# Progress report: searching crystals that contain iridium for a given density

The task is to find, among 13 crystals that contain iridium, a crystal whose density is 7.9 g/cm³ to within 0.3 g/cm³. Each candidate is calculated separately using CP2K 2026.2 with PBE. For every candidate I already have the mean atomic mass, given in this table.

| candidate | structure | mean atomic mass (u) |
|---|---|---|
| TiIrSi2 | Pmc2_1 | 74.06 |
| Ir2SiGe | Pmm2 | 121.29 |
| InIr | CsCl type | 153.52 |
| IrTe2 | C2/m | 149.14 |
| CoIrSi2 | Pmn2_1 | 76.83 |
| Pt2Ir2Si3Ge | Pm | 116.44 |
| Ni3IrSi4 | Pm | 60.08 |
| Lu2CoIrC2 | Pmmm | 104.19 |
| NiPtIr2Si4 | Pm | 93.82 |
| GaIr2Sn | P-6m2 | 143.22 |
| Ti4Pd3Ir | P4/mmm | 87.87 |
| Al3Ir | Pmm2 | 68.29 |
| Ir2P | antifluorite | 138.47 |

I used a trend from earlier results for crystals that contain iridium. Those with a higher mean atomic mass mostly also have a higher density.

1. I started with InIr. Its density comes out as 14.7 g/cm³.
2. Since the result is too high, I moved to Al3Ir, whose mean atomic mass is lower at 68.29 u. The result is 7.7 g/cm³.

This crystal is the one that matches the target of 7.9 g/cm³, so the search is complete.